# Screening of crystals that contain niobium for a chosen value of the density

The aim is to find, among 16 crystals that contain niobium, one with a density of 10.0 g/cm³ to within 0.2 g/cm³. I compute the density for one candidate at a time using LAK in VASP 6.6.1. The following table lists the mean atomic mass of all candidates, which is known beforehand.

| candidate | structure | mean atomic mass (u) |
|---|---|---|
| Sr2NbAlO6 | P4/mmm | 39 |
| Ti4Nb2C3N3 | Pm | 38 |
| Nb2PC | P6_3/mmc | 57 |
| TiNbMo2 | F-43m | 83 |
| K2TaNbO6 | P4/mmm | 45 |
| TaNbCN | R3m | 75 |
| TiNbW2C4 | Pmm2 | 70 |
| NaNbS2 | P6_3/mmc | 45 |
| Nb6AlSn | Pm-3 | 88 |
| Na2TaNbO6 | Fm-3m | 42 |
| NbAl10W | P312 | 46 |
| Nb2Mo2Si7Ge | P4mm | 54 |
| NbCr2WN2 | P4mm | 68 |
| NbCo2Ir | Heusler | 101 |
| NbV2N3 | P-6 | 39 |
| Sr2ScNbO6 | I4/m | 41 |

For crystals that contain niobium, earlier results indicate that the density is mostly higher where the mean atomic mass is higher. This guides my choice.

TaNbCN is calculated first and gives 10.9 g/cm³. The result exceeds the target. I therefore choose NbCr2WN2, whose mean atomic mass is lower at 68 u, and obtain 10.1 g/cm³. This crystal is the one sought, as its value is close enough to 10.0 g/cm³ to meet the tolerance.